For MoP (WC type), the share of P replaced by As that gives a volume per atom of 14.8 Å³, within 0.1 Å³, is sought with r2SCAN calculations in the unnamed plane-wave code. Only the settings 0, 33.3, 66.7, 83.3 and 100 % are available for runs.

The search starts at 66.7 % and gets 15.6 Å³. Too high so far. With a single run the direction is unknown, so 100 % is tried next: 16.1 Å³. On a straight line through the last two points, the target lies at about 13 %. A run at the nearest setting, 0 %, gives 14.4 Å³. A linear estimate from the last two runs puts the target near 24 %. The closest setting, 33.3 %, yields 15.0 Å³. Between the neighbouring settings 0 % and 33.3 % the result passes 14.8 Å³, yet neither result is within tolerance. Closest: 33.3 %, with 15.0 Å³. Interpolating linearly gives about 22 %.